The biaxial strain in the (001) plane that brings In4SbAs2P (Cm) to the wanted density

For In4SbAs2P (Cm), I look for the biaxial strain in the (001) plane at which the density comes to 5.25 g/cm³, within 0.01 g/cm³, using MACE-MPA-0 in MACE. Keep in mind that the setup allows -2.25, -1.5, -0.75 and 0 % and nothing else.

My first run is at 0 %. It gives 5.21 g/cm³. The value so far is too low. Since stretching a crystal usually lowers its density, I move to −0.75 %, which gives 5.25 g/cm³. This lies within the tolerance, so I stop the search.